# Finding the biaxial strain in the (0001) plane that gives TaMo3Se4S4 (P3m1) a target volume per atom

The target here is a volume per atom of 19.801 Å³ for TaMo3Se4S4 (P3m1), accepted within 0.060 Å³. Runs at different values of the biaxial strain in the (0001) plane are calculated with rev-vdW-DF2 in VASP until one meets it. The set of settings for which runs can be carried out is fixed to -2, -1, 0, +1 and +2 %.

The first run, at +2 %, gives 20.125 Å³. Because stretching a crystal usually gives it more volume, and the value so far is too high, the workflow moves to +1 %. This run gives 19.805 Å³. With this result inside the tolerance, the workflow stops, having used two runs in total.